### Progress on adjusting strain along [0001] under uniaxial stress to bring the volume per atom of TaAl5 (R-3c) to a target value

Using PBEsol in GPAW, we search for the strain along [0001] under uniaxial stress that brings the volume per atom of TaAl5 (R-3c) to 16.159 Å³, accepting any result within 0.009 Å³. Only the settings 0, +0.75, +1.5 and +2.25 % are available for runs.

A first run at 0 % yields 16.040 Å³.

Our current value was too low. Physics helps here: stretching a crystal usually gives it more volume. That fixes the side of the next setting, +0.75 %, and the run there gave 16.102 Å³.

The last two runs define a straight line that crosses the target at about +1.44 %. At +1.5 %, the closest setting we can use, the result is 16.164 Å³.

This lies close enough to the target value of 16.159 Å³, so no further runs are needed.